The question is which of 8 films that contain strontium has an ionisation energy of 5.29 eV, within 0.07 eV. The ionisation energy is calculated for one candidate at a time with HISS in the unnamed code. All structures were relaxed with PBEsol before these calculations were carried out.

The following table lists the previously calculated band gap of each candidate.

```
candidate          crystal structure                     film  band gap (eV)
Ba6Sr5Ca4S15(100)                  –  11 Å, Ca at the surface           2.95
Sr2SO3(100)                        –   10 Å, S at the surface           3.93
SrO2(100)                          –   10 Å, O at the surface           4.81
Ba2SrS3(100)                       –  11 Å, Ba at the surface           3.01
BaSrCu2O3(100)                     –  13 Å, Sr at the surface           3.72
Sr2ZnAsP(100)                 Cmc2_1                    4.2 Å           1.01
Sr2SeO3(100)                       –  10 Å, Se at the surface           3.23
Ra4Ba6Sr5S15(100)                  –  11 Å, Ra at the surface           2.97
```

For films that contain strontium, earlier results show that a larger band gap mostly goes with a higher ionisation energy. This was used to guide the choice. A first calculation for Ra4Ba6Sr5S15(100) yields 4.39 eV. Too low a value is obtained, so the search moves to a larger band gap. Sr2SO3(100), at 3.93 eV, gives 6.39 eV. Taking the last two results as a straight line, the target corresponds to a band gap of roughly 3.40 eV. Sr2SeO3(100) (3.23 eV) is the nearest remaining candidate, and 6.10 eV is obtained for it. Too high a value is obtained, so the search moves to a smaller band gap. Ba2SrS3(100), at 3.01 eV, gives 4.58 eV. The search is concluded without a match. Based on the results so far and the selection rule used, the sought crystal should have a band gap between 3.01 eV and 3.23 eV, but none of the untried candidates falls in that range. The closest result, 4.58 eV, was obtained for Ba2SrS3(100).